This page records a search among 10 crystals that contain magnesium for a minimum direct gap of 1.755 eV, within 0.100 eV. Each candidate is calculated in turn with r2SCAN in VASP. For reference, formation energy is listed below for all candidates, taken from calculations made earlier.

| candidate | structure | formation energy (eV/atom) |
|---|---|---|
| Mg3Hg3SeS5 | P3m1 | −0.9015 |
| MgZn2CdS4 | Cm | −1.0848 |
| Mg3ZnSe4 | R-3m | −1.2168 |
| MgZn3Cl8 | Immm | −1.4849 |
| MgCd2S3 | Imm2 | −1.0820 |
| MgZn3CdSe5 | Imm2 | −0.9378 |
| Mg2BeCd2HgS6 | Pm | −1.0049 |
| YMg2TaO6 | P4/mmm | −2.5026 |
| Mg3P2 | Pn-3m | −0.6248 |
| MgSiO3 | R3c | −2.9032 |

For crystals that contain magnesium, earlier results indicate that the minimum direct gap is mostly smaller when the formation energy is higher. This trend was applied when selecting candidates.

MgSiO3 is calculated first, and its minimum direct gap comes out as 6.515 eV. Too high a value is found, so the search moves to a higher formation energy. For Mg3Hg3SeS5, with −0.9015 eV/atom, 0.493 eV is obtained. Following a straight line through the last two results, a formation energy of about −1.3210 eV/atom should fit. Mg3ZnSe4, with −1.2168 eV/atom, is the nearest remaining and gives 1.808 eV. Since the result lies within the tolerance of the target, the search among the crystals is ended here, after three runs.